Among 15 crystals that contain thorium, the search looks for one with a minimum direct gap of 3.4 eV, within 0.2 eV. Each candidate is calculated separately with r2SCAN in the unnamed code. Earlier calculations give the volume per atom of each candidate, listed below.

| candidate | structure | volume per atom (Å³) |
|---|---|---|
| ThKCuS3 | Cmcm | 25.11 |
| ThO2 | fluorite | 14.65 |
| ThNa2F6 | P-62m | 13.01 |
| ThPdSn | half-Heusler | 25.96 |
| ThS2 | Pnma | 22.63 |
| Th2SN2 | I4/mmm | 19.76 |
| ThO2 | I4_1/amd | 19.79 |
| ThTe2 | Pnma | 32.03 |
| ThAgPO | P4/nmm | 17.45 |
| ThHfSi2O8 | I-4m2 | 12.12 |
| ThGeO4 | I4_1/amd | 14.39 |
| ThIn4C4 | I4/m | 16.37 |
| ThSe2 | Pnma | 25.80 |
| ThNaCuS3 | Cmcm | 22.70 |
| ThTi2O6 | C2/c | 12.16 |

Among crystals that contain thorium, a larger volume per atom mostly goes with a smaller minimum direct gap, according to earlier results. This guides the choice of candidates.

The search starts with ThTi2O6, which gives 3.8 eV. Too high. The next candidate, ThNa2F6, has a larger volume per atom of 13.01 Å³ and gives 7.4 eV. The rule of thumb fails for ThNa2F6, whose result is further from the target. Other factors besides volume per atom play a part, and the search continues. Since the value is above the target, a crystal with a larger volume per atom is chosen next. This is ThNaCuS3, at 22.70 Å³, and it gives 2.2 eV. Drawing a straight line through the last two results places the target near a volume per atom of 20.46 Å³. Next is ThO2 (I4_1/amd) (19.79 Å³), which gives 3.5 eV. The result is close enough to the target, and the search stops at this crystal.